We looked for an ionisation energy of 5.66 eV, within 0.03 eV, among 9 films that contain gallium. One candidate at a time was calculated with r2SCAN+D4 in VASP. The geometries come from an earlier relaxation with r2SCAN. Earlier calculations provide the band gap for every candidate. These values are given in the following table.

```
candidate       crystal structure    film  band gap (eV)
Al5GaN6(10-10)               P31m  14.1 Å            3.5
AlGa2As3(010)                Imm2  12.1 Å            1.2
Al2GaBi3(010)                Imm2  20.2 Å            0.2
Ga2AsN(11-20)                P3m1   7.1 Å            0.9
AlGaInN3(100)                P2_1   9.8 Å            1.7
GaAs(11-20)              wurtzite  10.2 Å            1.6
Ga3Sb2As(100)               I-4m2   6.3 Å            0.2
AlGa2P3(100)                   C2  17.3 Å            1.4
GaInP2(11-20)                P3m1   8.0 Å            2.0
```

In earlier results for films that contain gallium, crystals whose band gap is larger mostly have a higher ionisation energy. We rely on this trend when selecting candidates.

We started with AlGa2As3(010), which gave 5.36 eV.

The value was too low. The next candidate, AlGaInN3(100), has a larger band gap of 1.7 eV, and it gave 5.54 eV.

The last two results define a straight line that reaches the target at a band gap of about 2.0 eV. The nearest remaining candidate, GaInP2(11-20) with 2.0 eV, gave 5.65 eV.

It is therefore the crystal that was looked for. The search required three runs.